At what pressure does La2AlRuO6 (P4/mmm) reach a lattice parameter a of 3.882 Å, within 0.001 Å? Calculations with CHGNet 0.3.0 in the chgnet package can answer that, as follows. Runs can be set up at 0, 1.5, 3 and 4.5 GPa, but not at any setting other than these.

I started at 0 GPa, which gives 3.901 Å. Here it helps to recall that pressure usually shortens the lattice parameters. The value is currently too high, so the next run uses 3 GPa and gives 3.889 Å. The linear estimate from the last two runs is about 4.7 GPa. The nearest setting I can use is 4.5 GPa, and it gives 3.882 Å. This result is close enough to 3.882 Å, and the search ends after three runs.

Here are all the runs described above, in the order they were made:

```
pressure (GPa)  a (Å)
0               3.901
3               3.889
4.5             3.882
```